Targeting a prescribed strain normal to the plane of GaIn3N4 (Pm) via the biaxial strain in the (001) plane

We determine the biaxial strain in the (001) plane at which the strain normal to the plane of GaIn3N4 (Pm) reaches 1.73 % within 0.20 %, using r2SCAN calculations in VASP. Calculations are available only at the following settings: -2, -1, +1 and +2 %.

Starting at +1 %, the calculation returns -0.82 %.

The current value is too low. Since a crystal that is stretched in a plane usually gets thinner across it, the next run uses -2 % and gives 1.73 %.

As this is within tolerance of the target value, no further runs are needed.